# Search of crystals of four elements for a wanted formation energy

The question is which of 17 crystals of four elements has a formation energy of -1.1785 eV/atom, within 0.0800 eV/atom. The formation energy is calculated with MACE-MPA-0 in MACE 0.3.16, one candidate at a time. For each candidate, the mean nearest-neighbour distance is available from earlier calculations:

```
candidate           mean nearest-neighbour distance (Å)
Co2NiRuGe4 (Pm)                                   2.390
Y2ScAu3O6 (C2/m)                                  2.097
Nb2VCN2 (Immm)                                    2.133
Ta3VWC5 (Imm2)                                    2.178
Hf2NbC2N (P3m1)                                   2.263
AlGaIn2P4 (Cm)                                    2.433
Fe3Co3Ni2Pd (P31m)                                2.491
Cd2CuSnO4 (Pmm2)                                  2.089
Al5AsP2N2 (Cm)                                    2.074
Ca3VAs2C (P-6m2)                                  2.587
TiAlCoRh (P4mm)                                   2.559
CaPt6PbO8 (Pm-3)                                  2.139
LaGdRu4Si4 (Cmmm)                                 2.562
ZrTaNb2N4 (R-3m)                                  2.222
RbLiTa2O6 (Amm2)                                  2.031
LaPb2PO6 (Fm-3m)                                  2.035
SiGePb2O8 (Pmmm)                                  1.960
```

For crystals of four elements, earlier results suggest that a larger mean nearest-neighbour distance usually comes with a higher formation energy, so the choice follows that trend.

First up is SiGePb2O8, which gives -1.3615 eV/atom.

With the last result too low, LaPb2PO6 follows (mean nearest-neighbour distance 2.035 Å, which is larger), and it gives -2.0873 eV/atom.

Against expectation, LaPb2PO6 lands further from the target, which shows that mean nearest-neighbour distance isn't the only factor. To bring the value up, Hf2NbC2N is next, as its mean nearest-neighbour distance is larger (2.263 Å). The result is -1.1395 eV/atom.

Close enough: this is the crystal that was wanted.